**Screening crystals that contain zinc for a target formation energy**

This entry records a search among 10 crystals that contain zinc for one with a formation energy of −1.8470 eV/atom, within 0.0700 eV/atom. Candidates are calculated one after another with PBE, using VASP 6.6.1. Each candidate's mean nearest-neighbour distance is already known from earlier work and is given in the table below.

```
candidate          mean nearest-neighbour distance (Å)
ZnCdSnPb2Se5 (Cm)                                2.765
Zn3In2 (R-3m)                                    2.734
ZnAg2SnS4 (I-42m)                                2.437
SrZnPdGe2 (I-4m2)                                2.735
ZnCoTeO (R3m)                                    2.098
Zn3CdTe4 (Amm2)                                  2.700
Mg2ZnCd3O6 (C2/m)                                2.219
Zn2CdAsP (P4mm)                                  2.541
ZnAl4CdO8 (F-43m)                                1.958
Zn3AlInO6 (R3m)                                  1.977
```

Among crystals that contain zinc, a larger mean nearest-neighbour distance has mostly gone with a higher formation energy in earlier results. The search uses this to pick the next candidate.

The first candidate is Zn3CdTe4, with a formation energy of −0.4495 eV/atom.

This is too high, so a crystal with a smaller mean nearest-neighbour distance is tried next: Mg2ZnCd3O6, whose mean nearest-neighbour distance is 2.219 Å. It gives −1.5862 eV/atom.

Drawing a straight line through the two latest results gives a mean nearest-neighbour distance of about 2.109 Å. ZnCoTeO, with 2.098 Å, is the nearest of those remaining and gives −0.5119 eV/atom.

The result for ZnCoTeO moved away from the target, against the rule of thumb, so the mean nearest-neighbour distance is not all that counts. As the result is too high, the search moves to a smaller mean nearest-neighbour distance, choosing ZnAl4CdO8 (1.958 Å). This gives −2.5182 eV/atom.

The last two results, joined by a straight line, reach the target at a mean nearest-neighbour distance of approximately 2.005 Å. The next candidate is therefore Zn3AlInO6 (1.977 Å), giving −1.8186 eV/atom.

This is the crystal that matches −1.8470 eV/atom, so the search finishes here.